The thickness of a film with (110) faces is sought at which BeTe (zinc blende) has an ionisation energy of 5.228 eV within 0.008 eV. Each run is a PBEsol calculation in the unnamed code. Settings other than 5.9, 9.9, 13.9 and 17.8 Å are not available.

A first run at 9.9 Å yields 5.285 eV.
Too high. One run gives no direction, so a second is made at 13.9 Å: 5.233 eV.
The result is within the tolerance, so the search stops here, after two runs.